Among 9 crystals of three elements, I am looking for one with a minimum direct gap of 1.97 eV, within 0.10 eV. I calculate the minimum direct gap one candidate at a time with GLLB-SC in GPAW. For the structures I used geometries previously relaxed with PBE. The following table lists the known mean atomic mass for each candidate.

```
candidate,structure,mean atomic mass (u)
Mg3Cd5Te8,Amm2,103
TaNbO5,Pmm2,51
WSnO5,Pm,55
Rb2PtBr6,Fm-3m,94
CaClF,P6_3/mmc,32
SrCd2P2,P-3m1,75
TiCu4S4,I-42m,48
Zn3SeS2,C222,57
AlInP2,R3m,51
```

Among crystals of three elements, earlier results show that a higher mean atomic mass mostly goes with a smaller minimum direct gap. I let this guide which candidate to try. First I calculated TiCu4S4, and the minimum direct gap is 2.83 eV. Since the result is too high, I moved to WSnO5, whose mean atomic mass is higher at 55 u. The result is 2.47 eV. From a linear estimate over the last two runs, the mean atomic mass should be about 65 u. The closest remaining candidate is Zn3SeS2 at 57 u, which gives 1.94 eV. I therefore ended the search here, since this is the crystal I set out to find.